Finding the biaxial strain in the (0001) plane that gives AlIn5As2P4 (P3m1) a target volume per atom

We want to find the biaxial strain in the (0001) plane at which AlIn5As2P4 (P3m1) has a volume per atom of 24.9 Å³, to within 0.1 Å³, using r2SCAN in VASP 6.6.1. Only the settings -3, -2, -1 and 0 % are available for runs, so the search is limited to these.

A first run at 0 % comes out at 25.7 Å³. Our current value is too high. Physics points the way here: stretching a crystal usually gives it more volume. Following that, we moved to -1 % and obtained 25.3 Å³. A straight line through the last two runs reaches the target at about -2.0 %. The nearest available setting is -2 %, and it gives 24.9 Å³. This lies within the tolerance of the target, so the search ends here, after three runs.